Finding the strain along [001] under uniaxial stress at which Sc6CdB2Sb (P4/mmm) reaches a target density of states near the Fermi level

The question is at which strain along [001] under uniaxial stress the density of states near the Fermi level of Sc6CdB2Sb (P4/mmm) reaches 0.676 states/eV per atom, within 0.004 states/eV per atom. This can be answered with calculations using PBE in CP2K 2026.2. Before these calculations, the structures had been relaxed with a different method, PBEsol. Only the following settings can be run: 0, +1.2, +2.4 and +3.6 %.

At 0 % the result is 0.731 states/eV per atom.

At an end of the range, the first value was too high. There is nothing further out to try, so the search steps inward to +2.4 %, where the value is 0.676 states/eV per atom. This result is close enough to 0.676 states/eV per atom, and the search ends after two runs.